## Searching crystals that contain strontium for a target mean nearest-neighbour distance

Which of 10 crystals that contain strontium has a mean nearest-neighbour distance of 2.1554 Å, within 0.0400 Å? The mean nearest-neighbour distance is calculated for one candidate at a time with PET-OMAD-S in UPET 0.3.1. The mean atomic mass of each candidate is already known and listed below.

```json
[
  {"candidate": "Sr2Si", "structure": "Pnma", "mean atomic mass (u)": 67.78},
  {"candidate": "SrPb3", "structure": "R-3m", "mean atomic mass (u)": 177.30},
  {"candidate": "SrRuO3", "structure": "Cmcm", "mean atomic mass (u)": 47.34},
  {"candidate": "BaSrO2", "structure": "P-3m1", "mean atomic mass (u)": 64.24},
  {"candidate": "SrAl2Ga2", "structure": "Imm2", "mean atomic mass (u)": 56.21},
  {"candidate": "Sr2CuCBr", "structure": "P4/mmm", "mean atomic mass (u)": 66.14},
  {"candidate": "SrBe2N2", "structure": "I4/mcm", "mean atomic mass (u)": 26.73},
  {"candidate": "Sr2H2BrCl", "structure": "P4mm", "mean atomic mass (u)": 48.77},
  {"candidate": "SrO", "structure": "NiAs type", "mean atomic mass (u)": 51.81},
  {"candidate": "BaSr3Ca2Mo2O12", "structure": "P-4m2", "mean atomic mass (u)": 43.21}
]
```

Previous work on crystals that contain strontium shows that their mean atomic masses and mean nearest-neighbour distances mostly increase together, which guides the selection.

Starting with SrPb3, we obtain a mean nearest-neighbour distance of 3.3878 Å.

Too high. The next candidate should have a lower mean atomic mass, so we take Sr2Si (67.78 u). Its result is 3.1677 Å.

Since the value exceeds the target, SrBe2N2 follows, with a lower mean atomic mass of 26.73 u. It yields 1.8574 Å.

A straight line through the last two results puts the target at a mean atomic mass of about 36.07 u. Of the remaining candidates, BaSr3Ca2Mo2O12 comes nearest, with 43.21 u, and it gives 2.1374 Å.

That settles the search: this crystal is the one wanted.